For 10 crystals of 5 elements, the density of states near the Fermi level is computed one by one with PBEsol using VASP 6.6.1, until a value of 0.22 states/eV per atom within 0.02 states/eV per atom is found. Prior to these calculations, all structures were relaxed using PBE. The candidates are listed below together with their known mean atomic mass.

```
candidate     structure  mean atomic mass (u)
BaSrRuSnO6          I-4                  54.1
BaSrRuPbO6          I-4                  62.9
BaSrTiRuO6        F-43m                  47.0
Ni2Pd2Te2SeS       P3m1                  87.1
BaSrHfRuO6        F-43m                  60.1
AlGa3AsPN2           Cm                  46.3
Co2Pd2Te2SeS       P3m1                  87.1
BaYFeCuO5          P4mm                  47.3
Y2Re4SiGeC2        Amm2                 104.7
BaSrSnPbO6         Pmm2                  64.7
```

The choice is guided by earlier results for crystals of 5 elements, in which the density of states near the Fermi level is mostly higher where the mean atomic mass is higher. The search is begun with AlGa3AsPN2, for which 0.03 states/eV per atom is obtained. As the value lies below the target, BaSrRuPbO6 is selected, having a higher mean atomic mass of 62.9 u. It gives 0.24 states/eV per atom. This crystal is accordingly taken as the one that was looked for, and no further crystals are examined.